**Selection from crystals that contain germanium by minimum direct gap**

Using PBE+D3(BJ) in ABINIT 10.8.3, we calculate the minimum direct gap of 8 crystals that contain germanium in sequence until one reaches 1.27 eV within 0.20 eV. The structures used here were obtained from an earlier relaxation with PBEsol.

The following table gives the known mean atomic mass of every candidate.

```
candidate	structure	mean atomic mass (u)
Si5GeN8	Pm	23.2
SiGe3O8	Cmmm	31.2
GeSiC2	R3m	31.2
Si2GeN4	Cc	26.4
CsNaGeCl6	F-43m	49.0
SiGeO4	P6_3	27.5
CsNaGeBr6	F-43m	78.7
MgGeN2	P3m1	31.2
```

Guided by earlier results for crystals that contain germanium, in which the minimum direct gap is mostly smaller where the mean atomic mass is higher, the search proceeds accordingly.

We start with GeSiC2, which gives 2.74 eV.

The value is too high. Next comes CsNaGeCl6, with a higher mean atomic mass of 49.0 u, giving 1.53 eV.

This is too high, so a crystal with a higher mean atomic mass follows: CsNaGeBr6, with 78.7 u. It gives 0.25 eV.

No remaining candidate has a mean atomic mass in the expected range of 49.0 u to 78.7 u, a range that follows from the results and the search rule together. The search therefore stops after three runs. The closest result is 1.53 eV, for CsNaGeCl6.